This search covers 9 crystals of two elements. The target is a band gap of 1.46 eV, within 0.20 eV, calculated with r2SCAN in VASP for one candidate at a time. The crystal structures had been relaxed beforehand with a different method, HSE06+D3. Known values of the mean atomic mass for the candidates are as follows.

| candidate | mean atomic mass (u) |
|---|---|
| As2Se3 (C2/m) | 77 |
| Se2C (Pbcn) | 57 |
| CF4 (C2/c) | 18 |
| CS2 (Pbcn) | 25 |
| InSe (R3m) | 97 |
| N2O (Pnma) | 15 |
| AsSe2 (C2) | 78 |
| GaSe (R3m) | 74 |
| WS2 (P6_3/mmc) | 83 |

Among crystals of two elements, a higher mean atomic mass has in earlier results mostly gone with a smaller band gap. The search makes use of this.

The first candidate is As2Se3, whose band gap comes out as 0.73 eV.

The result falls short of the target, so the search turns to a lower mean atomic mass. With Se2C, whose mean atomic mass is 57 u, the value is 2.54 eV.

By a linear estimate from the last two results, the target corresponds to a mean atomic mass of about 69 u. The nearest remaining candidate is GaSe, at 74 u. It gives 1.49 eV.

This crystal fulfils the requirement. No further candidates are examined.